## Point defects in crystals that contain nitrogen: a search by change in volume per atom

Among 10 point defects in crystals that contain nitrogen, we want one whose change in volume per atom comes to 12.08 %, within 0.50 %. The calculations use WC in Quantum ESPRESSO, one candidate at a time.

Each candidate's distance to the site's neighbours is known from earlier calculations, as shown in this table:

| candidate | crystal structure | defect | mean distance to neighbours (Å) |
|---|---|---|---|
| MgCN2 | P6_3/mmc | 25% B | 1.33 |
| CrFeN2 | P3m1 | 25% S | 2.20 |
| ZrHf3N4 | Pmmm | 25% C | 2.27 |
| VN | NiAs type | 25% S | 2.33 |
| WN | WC type | 25% La | 2.43 |
| Zr4HfN5 | I4/mmm | 25% Ti | 2.22 |
| WMoN2 | P3m1 | 12.5% S | 2.49 |
| Hf4CN3 | Cmmm | 25% Zr | 2.29 |
| HfN | rock salt | 25% Sn | 2.30 |
| HfNb5N6 | P-6m2 | 16.7% C | 2.19 |

To choose well, we use what earlier results show for point defects in crystals that contain nitrogen, namely that a larger distance to the site's neighbours mostly comes with a larger change in volume per atom.

1. The first candidate is CrFeN2 with 25% S, which gives 8.47 %.
2. That is too low, so next we try a crystal with a larger distance to the site's neighbours: VN with 25% S, whose distance to the site's neighbours is 2.33 Å. It gives 11.86 %.

This crystal matches the target of 12.08 %, so we are done after two runs.